# Which of the crystals of space group Pmmn has the density we want

Here's the question. We have 8 crystals of space group Pmmn. Which one has a density of 9.41 g/cm³, within 0.40 g/cm³? We calculate the density with MACE-MPA-0 in MACE, one candidate at a time. First, the mean atomic mass. We already have it for all of them:

| candidate | mean atomic mass (u) |
|---|---|
| HfNbN2 | 74.9 |
| Zn2SeS | 60.4 |
| PtRu5 | 116.7 |
| PtIr3 | 192.9 |
| AuPd3Pt | 142.3 |
| HfPd4Si | 105.4 |
| Cs3AuGe4 | 110.8 |
| Cd2SeS | 84.0 |

We look at earlier results for crystals of space group Pmmn. Those with a higher mean atomic mass mostly show a higher density. So we choose with that in mind.

First candidate: PtIr3. Result: 21.97 g/cm³. That's above the target. We go for a lower mean atomic mass: Cd2SeS, with 84.0 u. Result: 6.26 g/cm³. Put a straight line through the last two results. It puts the target at a mean atomic mass of about 105.8 u. Of those left, HfPd4Si comes closest, at 105.4 u. It gives 11.06 g/cm³. That was three runs in total. Put the results next to the search rule and we get a window for the mean atomic mass, from 84.0 u to 105.4 u. None of the untried crystals fits in that window. The nearest value we saw was for HfPd4Si: 11.06 g/cm³.